### Volume per atom of NiS (NiAs type) as a function of biaxial strain in the (0001) plane

For NiS (NiAs type), the biaxial strain in the (0001) plane is adjusted until the calculated volume per atom lies within 0.01 Å³ of 12.48 Å³. All runs use PET-OMAD-S in UPET. Calculations are available only at the following settings: -2.25, -1.5, -0.75 and 0 %.

Starting at 0 %, the result is 12.74 Å³. Present result: too high. Relevant relation: stretching a crystal usually gives it more volume. Next setting: −1.5 %. Result at −1.5 %: 12.60 Å³. Assuming a straight line through the last two results, the target lies near −2.79 %. The run is made at the closest available setting, −2.25 %, and gives 12.48 Å³. With this result the target of 12.48 Å³ is reached within the tolerance, and the search stops.

All runs described above are listed below in the order in which they were made.

```
strain (%)  volume per atom (Å³)
0                          12.74
−1.5                       12.60
−2.25                      12.48
```